Looking among sheets that contain tellurium for a set minimum direct gap

Which of 12 sheets that contain tellurium has a minimum direct gap of 0.51 eV, to within 0.03 eV? The minimum direct gap is calculated with PBE+D3(BJ) in VASP, one candidate at a time. The table lists the mean nearest-neighbour distance for each candidate, taken from earlier calculations.

```
candidate                         form  mean nearest-neighbour distance (Å)
InSbTe2S                  single layer                                2.846
Bi2Sb2Te4SeS                  2 layers                                2.935
Al2TeSe           parallel, Se over Te                                2.549
WMoTe3S                   single layer                                2.565
Ga2TeSe           parallel, Te over Ga                                2.514
ScBi2SbTe4Se2             single layer                                2.890
SbAsTeSe2      turned 180°, Se over Se                                2.772
ScSb3Te5Se                    2 layers                                2.864
BiSb5Te6Se3                   2 layers                                2.984
BiSbTe3        turned 180°, Te over Bi                                3.054
In2Sb2Te3Se3                  2 layers                                2.826
Sb2TeSe2          parallel, Se over Se                                2.908
```

Earlier results suggest a rule for sheets that contain tellurium. Those with a larger mean nearest-neighbour distance mostly show a smaller minimum direct gap, and the next candidate is picked accordingly.

1. For BiSb5Te6Se3, the first candidate, the minimum direct gap is 0.45 eV.
2. Since the value is too low, Bi2Sb2Te4SeS is chosen for its smaller mean nearest-neighbour distance of 2.935 Å. Its result is 0.45 eV.
3. That is too low, so next comes a crystal with a smaller mean nearest-neighbour distance: Sb2TeSe2, at 2.908 Å. It gives 0.41 eV.
4. This breaks the rule of thumb, as Sb2TeSe2 lies further from the target. Mean nearest-neighbour distance is not everything, so the search carries on. Since the value is too low, ScSb3Te5Se is chosen for its smaller mean nearest-neighbour distance of 2.864 Å. Its result is 0.42 eV.
5. Too low. The next candidate should have a smaller mean nearest-neighbour distance, so In2Sb2Te3Se3 (2.826 Å) is tried. It gives 0.51 eV.

This is the crystal in question, and the search ends.